Which of 10 crystals that contain oxygen has a band gap of 3.39 eV, within 0.10 eV? The band gap is calculated with PBEsol in VASP 6.6.1, one candidate at a time. Before starting, look at the formation energy of the candidates, which earlier calculations provide:

```
candidate   structure  formation energy (eV/atom)
BaHf2O5          C2/m                       -3.47
LaNbPb2O6       Fm-3m                       -2.18
CrOsO6         P4/mbm                       -1.22
Ba3SrNb2O9   P6_3/mmc                       -3.00
K4Br2O         I4/mmm                       -1.53
CaSc2NbO6         R32                       -3.01
Zn2HgO3            R3                       -1.03
HfSiO4         P2_1/m                       -3.13
MgSc2O4           R3m                       -3.30
ScAlCd4O7    P6_3/mmc                       -1.85
```

Among crystals that contain oxygen, earlier results show that a higher formation energy mostly goes with a smaller band gap. We use this to choose the next candidate.

First, LaNbPb2O6 is calculated, giving 1.57 eV. Since the result is too low, we pick a crystal with a lower formation energy, namely HfSiO4 (-3.13 eV/atom), and get 4.62 eV. The last two results, joined by a straight line, point to a formation energy of about -2.75 eV/atom. Of those left, Ba3SrNb2O9 with -3.00 eV/atom is nearest. It yields 3.43 eV. That is within the tolerance, so this crystal is the answer, found after three runs.